Which of these 9 films that contain bismuth has an ionisation energy of 4.505 eV, within 0.080 eV? I calculated the ionisation energy with PBEsol in the unnamed plane-wave code, one candidate at a time.

The mean nearest-neighbour distance of each candidate is already known from earlier calculations, and I list it in the table below.

```
candidate            crystal structure                     film  mean nearest-neighbour distance (Å)
Sr2ScBiO6(11-20)                   R-3                    5.8 Å                                2.085
Sr2ZnBiP(010)                   P2_1/m                    6.7 Å                                2.653
Ba2Ag2BiP(11-20)                 P-6m2                    9.4 Å                                2.806
In2Ag3BiO6(010)                   C2/m                    5.1 Å                                2.052
Li2NbBiO6(11-20)                   R-3                    7.8 Å                                1.935
LaBiTeO2(100)                     I4mm                    6.1 Å                                2.438
Li7La3Ag2Bi6(10-10)                  –  12 Å, Ag at the surface                                2.846
La5Bi5S2O18(001)                     –   10 Å, S at the surface                                2.168
Cd2Ge2BiAs3(110)                     –   8 Å, Bi at the surface                                2.503
```

I chose the next candidate using a trend from earlier results for films that contain bismuth: where the mean nearest-neighbour distance is larger, the ionisation energy is mostly lower.

1. The search starts at In2Ag3BiO6(010), whose ionisation energy is 4.904 eV.
2. Too high. I moved to Sr2ScBiO6(11-20), whose mean nearest-neighbour distance is larger at 2.085 Å, and got 5.554 eV.
3. For Sr2ScBiO6(11-20) the value went the wrong way despite its mean nearest-neighbour distance. The rule of thumb does not hold every time, and I carried on. To bring the value down I chose LaBiTeO2(100), with a larger mean nearest-neighbour distance (2.438 Å). It gives 4.475 eV.

That matches the target of 4.505 eV within the tolerance, so this crystal is the one, found after three runs.